### Which of the crystals of space group P2/m has the wanted minimum direct gap

Using PBEsol in VASP, we calculate the minimum direct gap of 12 crystals of space group P2/m one by one until we find a minimum direct gap of 2.17 eV within 0.10 eV. Earlier calculations give the formation energy of each candidate, as listed in the table below.

| candidate | formation energy (eV/atom) |
|---|---|
| Si2GeSnO8 | -2.21 |
| LiCu7O4 | -0.59 |
| Hf2GeSnO8 | -2.67 |
| Hf3SiO8 | -3.33 |
| ScInCu2O4 | -1.79 |
| Hf2TiGeO8 | -3.00 |
| Y2AlInN4 | -1.11 |
| Hf3GeO8 | -3.13 |
| Y3Sc2GaN6 | -1.53 |
| Hf3SnO8 | -3.17 |
| Cd4SiSnO8 | -1.56 |
| TaNbSe5 | -0.37 |

Previous results for crystals of space group P2/m indicate that the minimum direct gap is mostly smaller when the formation energy is higher. That helps us choose among the candidates.

We start with Y2AlInN4 and obtain 1.50 eV.

As the value falls short of the target, the next candidate is chosen with a lower formation energy. This is ScInCu2O4 (-1.79 eV/atom), which yields 1.42 eV.

The value for ScInCu2O4 departs from the target, contrary to the guide. The formation energy is evidently not the only thing that matters, so we keep searching. With the value too low, the next choice is Hf2GeSnO8, which has a lower formation energy of -2.67 eV/atom and gives 1.94 eV.

From the last two results, a linear estimate gives a formation energy of about -3.06 eV/atom. Among the crystals not yet calculated, Hf2TiGeO8 is closest with -3.00 eV/atom. Its result is 2.19 eV.

The calculation for Hf2TiGeO8 gives 2.19 eV, which meets the target of 2.17 eV, after four runs.